Using PBEsol in the unnamed code, we look for the share of Se replaced by S that brings the volume per atom of CdSe (wurtzite) to 26.24 Å³, with a tolerance of 0.20 Å³. The available settings are limited to 0, 16.7, 50, 83.3 and 100 %.

Our first try is at 0 %, which gives 28.13 Å³. The first run already used a setting at one end of the range, and its result came out too high. That leaves only the settings on one side, so the next run uses 16.7 %, which gives 27.53 Å³.

A linear estimate from the last two runs points to about 53 %. The nearest setting we can use is 50 %, and it gives 26.36 Å³. This is close enough to the target, and no further runs are needed.

All the runs from this section are collected in the following table, in the order in which they were done.

```
share replaced (%)  volume per atom (Å³)
0                                  28.13
16.7                               27.53
50                                 26.36
```